### Screening crystals that contain iridium for a target volume per atom

We have 16 crystals that contain iridium and want the one with a volume per atom of 12.5 Å³, allowing 0.3 Å³. The volume per atom is calculated with CHGNet 0.3.0 in the chgnet package for one candidate at a time. We already know the mean atomic mass of all candidates. They are listed below.

| candidate | structure | mean atomic mass (u) |
|---|---|---|
| Ti3Ir | Pm-3n | 84.0 |
| IrRu | WC type | 146.6 |
| La2In8Ir | P4/mmm | 126.2 |
| VIrO4 | Cmmm | 51.2 |
| IrWO4 | I4_1md | 73.3 |
| IrMo3 | Pm-3n | 120.0 |
| FeNi2Ir | Pmm2 | 91.4 |
| PtIr | P-3m1 | 193.7 |
| Ba2TaIrO6 | P4/mmm | 74.4 |
| Al4Ir2Ru2Mo | P3m1 | 87.8 |
| LiIr | WC type | 99.6 |
| LaIr5 | P6/mmm | 183.3 |
| Co2NiIr | Pmmm | 92.2 |
| Al2CoIr | P4/mmm | 76.3 |
| Ir3Ru4 | P3m1 | 140.1 |
| Co3Ir2 | Immm | 112.2 |

Earlier results tell us something useful here: among crystals that contain iridium, the volume per atom is mostly larger when the mean atomic mass is higher. The choice of candidates follows this trend.

For Al4Ir2Ru2Mo, our first candidate, the calculation gives 17.4 Å³. That is too high, so the next candidate should have a lower mean atomic mass: VIrO4, with 51.2 u. It gives 10.7 Å³. Drawing a straight line through the last two points, we expect the target at a mean atomic mass of about 61.0 u. We pick IrWO4, whose mean atomic mass of 73.3 u is nearest, and get 11.6 Å³. That is too low, so the next candidate should have a higher mean atomic mass: Ti3Ir, with 84.0 u. It gives 15.9 Å³. The last two results, joined by a straight line, point to a mean atomic mass of about 75.5 u. Among those left, Al2CoIr is closest at 76.3 u. It gives 12.7 Å³. This is within the tolerance, so this crystal is the one we were looking for.